## Finding the share of S replaced by Se at which Na3BS3 (C2/c) reaches a target lattice parameter c

At which share of S replaced by Se does the lattice parameter c of Na3BS3 (C2/c) reach 8.616 Å, within 0.020 Å? This section answers the question with r2SCAN+D3(BJ) calculations in GPAW. Calculations are available only at 0, 33.3, 66.7, 83.3 and 100 %.

The initial run is made at 33.3 % and gives 8.384 Å. The result lies below the target. To find out which way to move, a second run is made at 66.7 %, giving 8.499 Å.

The direction was right, but the step fell short, so the search proceeds to 83.3 %. The result is 8.566 Å. From a linear estimate through the last two points, the target lies at about 96 %. The next run therefore uses 100 % and gives 8.622 Å. This meets the target 8.616 Å within the tolerance, and no further run is needed.